# Finding the biaxial strain in the (0001) plane that gives ZrHf2Se6 (P-3m1) a chosen mean nearest-neighbour distance

The aim here is to find the biaxial strain in the (0001) plane at which the mean nearest-neighbour distance of ZrHf2Se6 (P-3m1) reaches 2.6944 Å, to within 0.0010 Å. This was done with calculations using rev-vdW-DF2 in CP2K. The calculations were limited to the settings -0.8, 0, +0.8 and +1.6 %. Any answer therefore refers to one of these values rather than to a point in between.

The first run, at +0.8 %, gives 2.6976 Å. It is known that stretching a crystal usually moves its atoms apart. As the result up to this point was too high, this pointed towards -0.8 %, which gave 2.6846 Å. The target is bracketed by the runs at -0.8 % and +0.8 %, and the run at 0 %, in between, gives 2.6910 Å. Although 2.6944 Å falls between the results for the adjacent settings 0 % and +0.8 %, neither result is within the tolerance, so no suitable setting was found. The best available is +0.8 %, which gives 2.6976 Å. A linear estimate between the two places the target at about +0.41 %.

A summary of each run, in the sequence in which they were made, is given in the table below.

```
strain (%)  mean nearest-neighbour distance (Å)
0.8                                      2.6976
-0.8                                     2.6846
0                                        2.6910
```